I wanted to know at which biaxial strain in the (0001) plane the minimum direct gap of HgTe (P3_221) reaches 1.278 eV, within 0.010 eV. I answered this with calculations using r2SCAN in the unnamed plane-wave code. The answer has to come from runs at -2, -1, 0, +1 and +2 %, as I cannot run at any other setting.

I started at 0 %, which gives 1.182 eV. Since the result is too low and one run cannot show the direction, I ran a second calculation at +1 %. The result is 1.236 eV.

Drawing a straight line through the last two points puts the target at about +1.8 %. At +2 %, the closest available setting, the result is 1.275 eV. With this result the search is finished, after three runs in total.